This search asks at which biaxial strain in the (010) plane the density of states near the Fermi level of HfNiSiGe (Pmn2_1) reaches 0.251 states/eV per atom, within 0.006 states/eV per atom. PBEsol calculations in VASP answer it. A run is possible at -2.4, -1.2, 0, +1.2 and +2.4 %, and at no setting in between or beyond.

The search begins at 0 %, which gives 0.319 states/eV per atom.
Too high, but one run leaves the direction unknown. We therefore run at +1.2 %, which yields 0.345 states/eV per atom.
From a linear estimate through the last two points, the target lies near −3.1 %. We take −2.4 %, the nearest setting, and get 0.251 states/eV per atom.
The result is close enough to the target, and no further run is needed.